Among 10 crystals of space group Imm2, one with a longitudinal speed of sound of 5.50 km/s within 0.20 km/s is sought. PBE calculations in VASP treat one candidate at a time.

For each candidate, the mean nearest-neighbour distance is known from earlier calculations:

```
candidate  mean nearest-neighbour distance (Å)
Ga3AsP2                                 2.3980
Al3PN2                                  1.9852
Al3SbP2                                 2.4309
ZnHg2Te3                                2.7482
Al5As4P                                 2.4439
MgZn2TeS2                               2.4530
B3SbP2                                  2.0064
Cu3I2Br                                 2.5510
Ga3SbP2                                 2.4294
In5AsP4                                 2.5880
```

In earlier results for crystals of space group Imm2, those whose mean nearest-neighbour distance is larger mostly have a lower longitudinal speed of sound. The selection follows this rule, restricted to crystals of space group Imm2.

Cu3I2Br comes first and gives 3.27 km/s. Below target, so a smaller mean nearest-neighbour distance is needed. Ga3AsP2, at 2.3980 Å, gives 5.52 km/s. This matches the target of 5.50 km/s within the tolerance, so the crystal is the one looked for.